Candidate by candidate, PBE calculations in Quantum ESPRESSO 7.5 test 10 crystals that contain oxygen for a volume per atom within 0.3 Å³ of 18.2 Å³. The search can draw on the mean atomic mass, known for all candidates and listed below.

| candidate | mean atomic mass (u) |
|---|---|
| WTeO6 (R-3) | 50.93 |
| KIO3 (P1) | 42.80 |
| Cd2SeO (R-3m) | 79.95 |
| BaHf2PbO6 (P4/mmm) | 79.75 |
| Sr2HfPbO6 (Pmm2) | 65.69 |
| Li7AgO4 (P-43m) | 18.37 |
| CdSiO3 (R-3c) | 37.70 |
| SrCuO2 (Cmcm) | 45.79 |
| CrCdO2 (Cmmm) | 49.10 |
| HfTi2VO8 (P422) | 37.76 |

For crystals that contain oxygen, earlier results link the two properties: where the mean atomic mass is higher, the volume per atom is mostly larger too. That pattern steers the search. The search starts with CdSiO3. Its volume per atom is 9.5 Å³. That is too low, so we pick a crystal with a higher mean atomic mass: Cd2SeO, with 79.95 u. It gives 18.3 Å³. This crystal fits the target, and the search finishes after two runs.